The search concerns which of 9 crystals that contain lanthanum has a mean nearest-neighbour distance of 2.16 Å to within 0.03 Å. Candidates are evaluated one by one using MACE-MPA-0 in MACE. The candidates are listed below together with their known mean atomic masses.

| candidate | structure | mean atomic mass (u) |
|---|---|---|
| RbLaSi2O6 | P4/mmm | 37.7 |
| La2Ti2O7 | Fd-3m | 44.1 |
| LaGa2FeO6 | I-42m | 43.0 |
| LaV2AgO6 | P4/mmm | 44.5 |
| LaRh2Si2 | I4/mmm | 80.2 |
| LaZnNi | P-62m | 87.7 |
| LaLuMgSe4 | I4mm | 93.4 |
| LaZnRu2 | P6_3/mmc | 101.6 |
| LaYAl2O6 | Imm2 | 37.8 |

Among crystals that contain lanthanum, a larger mean nearest-neighbour distance has mostly been found together with a higher mean atomic mass in earlier work. The selection is guided accordingly.

The search begins with LaZnNi, for which a mean nearest-neighbour distance of 2.77 Å is calculated. As the result is too high, LaYAl2O6 is calculated next, its mean atomic mass of 37.8 u being lower. It yields 2.00 Å. The target is estimated at a mean atomic mass of about 48.2 u by a straight line through the last two points, and LaV2AgO6, with 44.5 u, is the closest remaining choice. It gives 2.10 Å. As the result is too low, LaRh2Si2 is calculated next, its mean atomic mass of 80.2 u being higher. It yields 2.59 Å. The search was concluded without a match. Based on the results obtained and the selection rule applied, the sought crystal is expected to have a mean atomic mass between 44.5 u and 80.2 u, but no untried candidate falls within this interval. The closest result, 2.10 Å, was obtained for LaV2AgO6.